Worked exercise: setting the density of CoCu3Ag (I4mm) through the biaxial strain in the (001) plane

We wanted to find the biaxial strain in the (001) plane at which the density of CoCu3Ag (I4mm) came to 9.685 g/cm³, within 0.009 g/cm³, and answered this with PBEsol calculations in VASP 6.6.1. Calculations were limited to the settings -0.8, 0, +0.8 and +1.6 %.

The search started with a run at 0 %, which gave 9.665 g/cm³. Given a value that was too low, and given that stretching a crystal usually lowers its density, the search moved to −0.8 %. The calculation returned 9.708 g/cm³. The settings −0.8 % and 0 % were neighbours, and the target of 9.685 g/cm³ lay between their results. Neither result fell within the tolerance, so the search ended without a match. The closer of the two was 0 %, with 9.665 g/cm³. A straight line between the two results reached the target at about −0.37 %.